At which biaxial strain in the (0001) plane does the density of BN (P6_3/mmc) come to 2.45 g/cm³? The tolerance is 0.01 g/cm³. To answer this, I ran r2SCAN+rVV10 calculations in VASP. We were limited to runs at -3, -2, -1 and 0 %.

I started at 0 %. This gives 2.35 g/cm³. So far the result is too low. Since stretching a crystal usually lowers its density, the next setting should be −1 %. The run with −1 % gives 2.40 g/cm³. A linear estimate from the last two runs puts the target near −2.0 %. The closest setting I can use is −2 %. The result there is 2.45 g/cm³. The result matches 2.45 g/cm³ within the tolerance. So the search stops after three runs.